The question now is which of 9 crystals of space group P2/c that contain oxygen has a volume per atom of 14.1 Å³, to within 0.2 Å³. I calculate the volume per atom with r2SCAN in VASP 6.6.1, one candidate at a time.

What I have to start with is the mean atomic mass of each candidate, listed below.

```
candidate  mean atomic mass (u)
AlAgTe2O8                    43
TaVBi2O8                     65
MgWO4                        45
WGeO4                        53
TaBi2AsO8                    67
TaBi2SbO8                    71
NbGaO4                       38
TaBi2PO8                     63
NbFeO4                       35
```

Earlier results for crystals of space group P2/c that contain oxygen show that those with a higher mean atomic mass mostly have a larger volume per atom. I use this to guide my choice. I start with NbGaO4, whose volume per atom comes out at 10.6 Å³. Too low, then. I move to TaVBi2O8, whose mean atomic mass is higher at 65 u, and get 15.1 Å³. From a linear estimate based on the last two results, the target should lie near a mean atomic mass of 59 u. The closest remaining candidate is TaBi2PO8 (63 u). It gives 14.4 Å³. That is too high, so I turn to a crystal with a lower mean atomic mass: WGeO4, at 53 u. It gives 14.0 Å³. That meets the target 14.1 Å³ within the tolerance, so the search ends with this crystal.